This section records a search for the pressure that brings the product of resistivity and mean free path of MoP (WC type) to 11.401 ×10⁻¹⁶ Ω m², with a tolerance of 0.009 ×10⁻¹⁶ Ω m². All runs use r2SCAN in the unnamed plane-wave code. Calculations are available only at the following settings: 0, 2, 4 and 6 GPa.

Starting at 0 GPa, the result is 11.454 ×10⁻¹⁶ Ω m². The search proceeds to 2 GPa and obtains 11.406 ×10⁻¹⁶ Ω m². This follows from the first run, made at the edge of the range, having returned too high a value, which left only one side to explore. This value is acceptable, being within the tolerance, and the search concludes with two runs in all.